**Picking a crystal by density from crystals of space group Cmmm**

I look among 15 crystals of space group Cmmm for one with a density of 5.5 g/cm³, to within 0.4 g/cm³. Each candidate is calculated in turn with SevenNet-0 in SevenNet 0.13.0.

The mean atomic mass is already known for every candidate:

```
candidate    mean atomic mass (u)
TiNbO4                       34.1
Ba2SrSn3O9                   57.5
PtRhO4                       60.3
HfSnO4                       60.2
Zn2CdCo6Si3                  56.8
MgCoF4                       26.5
ZrHf3O8                      62.9
MgZnF4                       27.6
Fe2NiPt                      91.4
VW                          117.4
RbNb2O5                      43.9
Hf3SiO8                      57.6
Na2YS2F                      36.3
CrW2O9                       47.0
AgW3                        164.8
```

For crystals of space group Cmmm, earlier results suggest that the density is mostly higher where the mean atomic mass is higher. I pick candidates on that basis.

For Ba2SrSn3O9, the first candidate, the density is 6.6 g/cm³.

Too high. I switch to a lower mean atomic mass, choosing CrW2O9 at 47.0 u: 5.2 g/cm³.

It matches 5.5 g/cm³ within the tolerance, so this is the crystal I wanted.